Which of 11 crystals that contain carbon has a Debye temperature of 883.9 K, within 20.0 K? We calculate the Debye temperature one candidate at a time with PBEsol in VASP 6.6.1.

The mean atomic masses of the candidates, known in advance, are:

```
candidate          mean atomic mass (u)
HfC (rock salt)                   95.25
HfNb2CN2 (I4/mmm)                 67.39
ZrWC2 (P-6m2)                     74.77
HfNb2C3 (P-3m1)                   66.72
Si5C3 (P-43m)                     22.06
SiC (I2_12_12_1)                  20.05
TiW2CN2 (P-6m2)                   75.93
Y6AlGaC2 (Fm-3m)                  65.42
Zr2RuC (P6_3/mmc)                 73.88
Y3AlC (Pm-3m)                     61.14
HfTi2C3 (Immm)                    51.71
```

In earlier results for crystals that contain carbon, the mean atomic mass and the Debye temperature mostly moved in opposite directions, with a higher mean atomic mass matching a lower Debye temperature. This informs which candidate comes next.

1. The calculation for Y3AlC, the first candidate, yields a Debye temperature of 443.9 K.
2. To raise the value, the next candidate has a lower mean atomic mass. This is SiC at 20.05 u, giving 921.0 K.
3. A linear estimate from the last two results gives a mean atomic mass of about 23.25 u. The closest remaining candidate is Si5C3, at 22.06 u, which yields 886.2 K.

This crystal falls within the tolerance and is therefore the match. The search took three runs.